There are 11 films with (11-20) faces that contain platinum to choose from, and the aim is a surface energy of 1.28 J/m², within 0.05 J/m². Each candidate's surface energy is computed separately at the PET-OMAD-S level in UPET. From earlier work, the mean nearest-neighbour distance is available for each of the candidates, and is collected in the following table.

```
candidate          crystal structure   film  mean nearest-neighbour distance (Å)
LuScPt2Bi2(11-20)                R3m  9.3 Å                                2.712
SrPt2Si(11-20)                P6_222  7.2 Å                                2.482
AuPtSn2(11-20)                 P-3m1  4.3 Å                                2.668
PtIr(11-20)                     R-3m  9.6 Å                                2.643
CoPtO2(11-20)                   R-3m  5.6 Å                                1.869
PdPtSnSb(11-20)                 P3m1  6.2 Å                                2.646
Al3CuPt(11-20)                  P3m1  6.3 Å                                2.487
Lu2Pt2BiSb(11-20)                R3m  9.2 Å                                2.728
AgPtBi2(11-20)                 P-3m1  8.9 Å                                2.753
PdPtTe2(11-20)                   R3m  4.0 Å                                2.540
AuPt(11-20)                  WC type  4.2 Å                                2.632
```

Among films with (11-20) faces that contain platinum, a larger mean nearest-neighbour distance has generally gone together with a lower surface energy in earlier results. The search makes use of this.

First in line is PdPtSnSb(11-20), with a calculated surface energy of 1.03 J/m². Being too low, the result points towards a smaller mean nearest-neighbour distance. The choice falls on PdPtTe2(11-20) (2.540 Å), which gives 0.64 J/m². With PdPtTe2(11-20), the value has moved in the wrong direction, so factors other than the mean nearest-neighbour distance must play a part. The search goes on. To raise the result, a candidate with a smaller mean nearest-neighbour distance is needed, and SrPt2Si(11-20) (2.482 Å) is calculated next, giving 1.45 J/m². Of the candidates not yet calculated, Al3CuPt(11-20), with a mean nearest-neighbour distance of 2.487 Å, lies nearest to the linear estimate of 2.494 Å. It gives 1.30 J/m². This is the crystal that was looked for, and no further candidates need be examined.